## Comparing crystals that contain oxygen against a target density

The aim is to find, among 12 crystals that contain oxygen, a crystal with a density of 1.98 g/cm³ within 0.20 g/cm³. Candidates are calculated one after another with PBE+U in SIESTA. The table below lists the mean atomic mass of each candidate, which is already known.

```
candidate    structure  mean atomic mass (u)
BiVO4         I4_1/amd                    54
MnNiO3             R-3                    32
TiSnPb2O6         P4mm                    68
YAl2Cu3O6         C2/m                    36
Ba3ZrTiSnO9       Amm2                    54
WSO6              P4mm                    39
SiCO4            F-43m                    17
ZrSi3O8           P3m1                    25
HfGeO4           I-4m2                    53
LuV2BiO8           I-4                    51
Mg2SnO4         spinel                    33
Li8HfO6            R-3                    22
```

Within crystals that contain oxygen, those with a higher mean atomic mass have mostly shown a higher density in earlier results, and this guides the search.

The search begins with BiVO4. Its density is 5.89 g/cm³. Since the value is too high, we turn to Li8HfO6, with a lower mean atomic mass of 22 u. The result is 3.97 g/cm³. The result lies above the target. The next candidate therefore has a lower mean atomic mass: SiCO4, at 17 u, which gives 2.09 g/cm³. With this result, the search has found its crystal after three runs.